**Which biaxial strain in the (001) plane brings HfSiGe2O8 (Pm) to the set band gap**

Target: a band gap of 1.719 eV for HfSiGe2O8 (Pm), within 0.008 eV, to be reached by adjusting the biaxial strain in the (001) plane. Runs use PBEsol in VASP. Possible settings: -1.6, -0.8, 0, +0.8 and +1.6 % only.

First run at 0 % gives 1.794 eV.

Too high. With one point the direction is unknown, so the next run is at −1.6 %, giving 1.885 eV.

Following a straight line through the last two runs, about +1.32 % should hit the target. At +1.6 %, the nearest setting available, the result is 1.723 eV.

Close enough to 1.719 eV, and the search stops here.